### Setting the density of BN (zinc blende) by varying the strain along [001] under uniaxial stress

For BN (zinc blende), we look for the strain along [001] under uniaxial stress that brings the density to 3.43 g/cm³, within 0.01 g/cm³. The runs are done with r2SCAN in VASP. Runs can only be done at 0, +1.2, +2.4 and +3.6 %. Nothing in between is available.

We start at 0 % and obtain 3.49 g/cm³. So far the result is too high. It is known that stretching a crystal usually lowers its density. This points to +1.2 % as the next setting, and it gives 3.47 g/cm³.

Joining the last two results by a straight line gives about +3.6 % for the target. At +3.6 %, the nearest setting, the result is 3.41 g/cm³. A straight line through the two latest runs crosses the target at about +2.8 %. The run at +2.4 %, nearest to this, gives 3.44 g/cm³. This lies within the tolerance, and the search ends.